A search of sheets that contain tungsten for a prescribed effective hole mass

This entry searches 15 sheets that contain tungsten for an effective hole mass of 1.158 mₑ, allowing a deviation of 0.030 mₑ. Each candidate is calculated separately with PBE+D3(BJ) in VASP 6.6.1. Earlier calculations provide the minimum direct gap for every candidate. These values are given in the following table.

```
candidate          form  minimum direct gap (eV)
WSe2           2 layers                    1.598
WMoO4      single layer                    1.740
W2MoTeS5       2 layers                    1.208
W5Se4S6    single layer                    1.816
W3TeS5     single layer                    1.807
WMo2Se3S3  single layer                    1.664
W3Se2S4    single layer                    1.858
WS2        single layer                    1.927
W4Se7S         2 layers                    1.466
WMo3S8     single layer                    1.791
WMo2Se2S4  single layer                    1.721
WMoTe4     single layer                    1.165
Cu2WS4     single layer                    1.944
WMo2Se4S2  single layer                    1.626
W3MoS8     single layer                    1.831
```

Among sheets that contain tungsten, a larger minimum direct gap has generally gone together with a smaller effective hole mass in earlier results, and the search makes use of this. The first calculation concerns W3TeS5, and the result is 0.487 mₑ. As the result falls short of the target, the next candidate should have a smaller minimum direct gap. W2MoTeS5, with 1.208 eV, gives 1.354 mₑ. Being too high, this result points to a crystal with a larger minimum direct gap. The choice falls on W4Se7S (1.466 eV), which yields 1.136 mₑ. This crystal therefore meets the requirement, and the search ends.